For ReWS4 (P2_1/m), we seek the pressure at which the lattice parameter c equals 11.719 Å within 0.030 Å, using rev-vdW-DF2 calculations in VASP 6.6.1. For reference, the available settings are 0, 1, 2 and 3 GPa, and no others.

Starting at 0 GPa, the calculation gives 12.245 Å. The current value is too high. From physics, pressure usually shortens the lattice parameters, so the search steps to 1 GPa. This gives 12.019 Å. A linear estimate based on the two most recent runs points to about 2.3 GPa. Running at the nearest setting, 2 GPa, gives 11.852 Å. A linear estimate from the last two runs puts the target near 2.8 GPa. The closest setting that can be used is 3 GPa, and it gives 11.717 Å. This lies within the tolerance, so the search ends after four runs.